Search among crystals that contain silicon for a target band gap

Among 13 crystals that contain silicon, a band gap of 2.121 eV (tolerance 0.200 eV) is sought. Each candidate is calculated in turn with mBJ using VASP 6.6.1. Before these calculations, all structures were relaxed with PBE.

The table below lists the mean atomic mass already known for each candidate.

\begin{tabular}{lrr}
\hline
candidate & structure & mean atomic mass (u) \\
\hline
Si2GeN4 & I-42d & 26 \\
Si3Ge4Sn & Amm2 & 62 \\
HfSi4C5 & Imm2 & 35 \\
Na2AlInSi4O12 & C2 & 25 \\
SnSiO4 & P2\_1 & 35 \\
Zr2HfSiO8 & I-4 & 43 \\
Si6GeSn & Amm2 & 45 \\
MgSiP2 & I-42d & 29 \\
Si4GeC5 & R3m & 25 \\
La3Si2N3O4 & Immm & 48 \\
Al2SiGeO7 & Cm & 24 \\
SiCO4 & F-43m & 17 \\
Si3SnO8 & C2 & 28 \\
\hline
\end{tabular}

Trend from earlier results, limited to crystals that contain silicon: higher mean atomic mass, mostly smaller band gap. Candidates are picked accordingly.

For HfSi4C5, the first candidate, the band gap comes out as 1.584 eV. Since the value is below the target, a candidate with a lower mean atomic mass follows: MgSiP2, at 29 u. Result: 2.164 eV. This is the crystal that was looked for, after two runs.